Here the task was to find, among 11 crystals of space group P-6m2, a crystal with a transverse speed of sound of 3.109 km/s (tolerance 0.080 km/s). We worked through them one by one with MACE-MPA-0 calculations in MACE. Here is the volume per atom for each candidate, as known from earlier calculations.

```
candidate    volume per atom (Å³)
CuRu5                      13.690
La2FeBiO6                  16.441
HfMo2N3                    10.725
LuSc2AlO6                  12.160
Co2NiRu                    11.826
BaLiBi                     34.608
YSc2BiO6                   14.367
HfCo6Si2Ge4                12.899
AlGaAg2O4                  12.017
La2Se2S                    34.852
RuMo3N4                     9.883
```

Earlier results for crystals of space group P-6m2 showed that those with a larger volume per atom mostly had a lower transverse speed of sound. We used that to guide the choice.

The first candidate was BaLiBi, and its transverse speed of sound came out as 1.521 km/s.

With the result below the target, we chose La2FeBiO6, which had a smaller volume per atom at 16.441 Å³, and got 2.479 km/s.

The value was too low. Next came RuMo3N4, a crystal with a smaller volume per atom (9.883 Å³), and it gave 3.860 km/s.

From the last two results, a straight line gave about 13.449 Å³ as the volume per atom to aim for. Among the remaining crystals CuRu5 was closest, at 13.690 Å³, and it gave 3.574 km/s.

That was too high, so the next crystal had a larger volume per atom. It was YSc2BiO6, with 14.367 Å³, and it gave 3.162 km/s.

That matched 3.109 km/s, which made this the crystal we had been after.